Sought: a crystal, out of 15 crystals that contain antimony, whose elastic constant C12 is within 3.00 GPa of 46.84 GPa. Method: PET-OMAD-S. Program: UPET 0.3.1. One candidate per run. Values of the volume per atom from earlier calculations are given for each candidate in the table below.

| candidate | volume per atom (Å³) |
|---|---|
| In3Sb (Fm-3m) | 26.11 |
| HfIrSb (half-Heusler) | 20.57 |
| K2TaSbO6 (Fm-3m) | 12.61 |
| Al5SbAs2P2 (I-4m2) | 22.96 |
| Al2GaSb2P (P3m1) | 25.75 |
| AlIn5Sb4As2 (P3m1) | 31.44 |
| AlGa2Sb2P (P3m1) | 25.78 |
| In2BSb2P (P3m1) | 25.49 |
| Y3Sc2InSb6 (P3m1) | 27.15 |
| AuSb2 (fluorite) | 25.88 |
| ZrRuSb (half-Heusler) | 20.50 |
| Ga2BSbAs2 (I-4m2) | 21.00 |
| AlGaIn2Sb4 (P-42m) | 31.62 |
| Al2Ga2SbAs3 (P-4m2) | 24.30 |
| AlB2SbP2 (P3m1) | 16.51 |

Among crystals that contain antimony, a larger volume per atom mostly goes with a lower elastic constant C12, according to earlier results. The choice of the next candidate follows this trend.

Run 1: AlIn5Sb4As2, elastic constant C12 31.02 GPa.

This is too low, so a crystal with a smaller volume per atom is next: Y3Sc2InSb6, with a volume per atom of 27.15 Å³. It gives 37.49 GPa.

The straight line through the two latest results reaches the target near a volume per atom of 20.95 Å³. The nearest candidate left is Ga2BSbAs2, at 21.00 Å³, which gives 45.88 GPa.

This crystal satisfies the tolerance for the target value 46.84 GPa, which ends the search after three runs.